Question: which of 12 crystals of space group Cmm2 that contain selenium has a lattice parameter b of 9.1329 Å, within 0.0400 Å? The lattice parameter b is calculated for one candidate at a time with PBE in VASP.

Known values of mean atomic mass for all candidates are given in the following table.

| candidate | mean atomic mass (u) |
|---|---|
| CdHg3Te2Se2 | 141 |
| MgCd3Se2S2 | 73 |
| VCu3Se2S2 | 58 |
| Zn6Cd2Te2SeS5 | 69 |
| NbCu3Se2S2 | 63 |
| Zn3CdTe2Se2 | 90 |
| Cu2AuAsSe2S2 | 78 |
| NbAu3Se2S2 | 113 |
| Zn2CdHgTe2Se2 | 107 |
| HfTiV2Se8 | 80 |
| Zn2Hg3Pb3Se8 | 124 |
| TaCu3Se2S2 | 74 |

As earlier results for crystals of space group Cmm2 that contain selenium show, a higher mean atomic mass usually means a larger lattice parameter b. Candidates are chosen with this in mind.

Starting with MgCd3Se2S2 gives a lattice parameter b of 8.5053 Å. The value is below target. A higher mean atomic mass should help, so NbAu3Se2S2 (mean atomic mass 113 u) was run next and gives 8.7036 Å. Too low. Moving to a higher mean atomic mass, the next candidate is CdHg3Te2Se2 (141 u), which gives 9.1299 Å. This is the crystal the search was looking for, so it ends here.